At what biaxial strain in the (111) plane does Si7C (P-43m) reach a volume per atom of 17.119 Å³, within 0.040 Å³? I addressed this with a series of PET-OMat-S calculations in UPET. Calculations can be carried out only at the following settings: -1.6, -0.8, 0, +0.8 and +1.6 %.

The first run, at 0 %, gave 17.518 Å³. It is known that stretching a crystal usually gives it more volume. As my value so far was too high, I moved to -1.6 %, where the calculation gave 17.095 Å³.

This is close enough to 17.119 Å³ to fall within the tolerance, so no further runs were needed. If I interpolate between the runs, I obtain about -1.509 % as the setting giving exactly 17.119 Å³.